Screening crystals that contain vanadium to match a target density of states near the Fermi level

Which of 9 crystals that contain vanadium had a density of states near the Fermi level of 0.875 states/eV per atom, within 0.020 states/eV per atom? To find out, we calculated the density of states near the Fermi level of one candidate at a time, using PBEsol in VASP 6.6.1.

We began by looking up the mean nearest-neighbour distance of each candidate, which earlier calculations had already provided. These values are collected here.

```
candidate        mean nearest-neighbour distance (Å)
V3N (P-6m2)                                    2.180
VGa2 (P6_422)                                  2.562
VMo3 (Immm)                                    2.672
VMo2N3 (P-6m2)                                 2.111
VRh (P4/mmm)                                   2.631
V2SiSnH2 (Pmm2)                                2.062
TaVWC2 (R3m)                                   2.106
Nb2V2WC5 (R-3m)                                2.137
Rb2KVF6 (Fm-3m)                                2.231
```

Our choice was guided by earlier results for crystals that contain vanadium. In those, a larger mean nearest-neighbour distance had mostly come with a higher density of states near the Fermi level.

Our first calculation was for VMo2N3, which gave 0.490 states/eV per atom. This was too low, so next we chose a crystal with a larger mean nearest-neighbour distance: VGa2, whose mean nearest-neighbour distance is 2.562 Å. It gave 0.869 states/eV per atom. With 0.869 states/eV per atom, VGa2 reached the target, so we stopped after two runs.